The minimum direct gap of PtS (P4_2/mmc) is to be brought to 1.15 eV, within 0.02 eV, by choosing the strain along [001] under uniaxial stress. Each run is a G0W0@PBE calculation in ABINIT 10.8.3. Before these calculations, the structures were relaxed with r2SCAN. Calculations can only be run at the following settings: -1.5, 0, +1.5 and +3 %.

A first calculation at 0 % yields 1.22 eV. Since the result exceeds the target and one run gives no direction, we next try -1.5 % and obtain 1.24 eV. Reversing direction, at +1.5 % the result is 1.11 eV. The target of 1.15 eV falls between the results for 0 % and +1.5 %, which are adjacent settings, yet neither result is within the tolerance. We therefore report the closest, +1.5 %, at 1.11 eV. Linear interpolation between the two places the target at roughly +1.0 %.

The table below lists every run described above, in the order in which it was carried out.

```
strain (%)	minimum direct gap (eV)
0	1.22
-1.5	1.24
1.5	1.11
```